A series of PBE calculations with VASP 6.6.1 was used to identify the strain along [010] under uniaxial stress at which the volume per atom of HfTiN (Pmn2_1) comes to 14.105 Å³, within 0.006 Å³. Calculations are available only at the following settings: 0, +1.2, +2.4 and +3.6 %.

The first setting, 0 %, gives a value of 13.979 Å³. Because stretching a crystal usually gives it more volume, a value that is too low indicates on which side the target lies. The next run was therefore made at +2.4 % and yielded 14.051 Å³. The straight line through the last two points meets the target at roughly +4.2 %. We therefore ran +3.6 %, the nearest available setting, and obtained 14.103 Å³. The result is within the tolerance, so no further runs were required.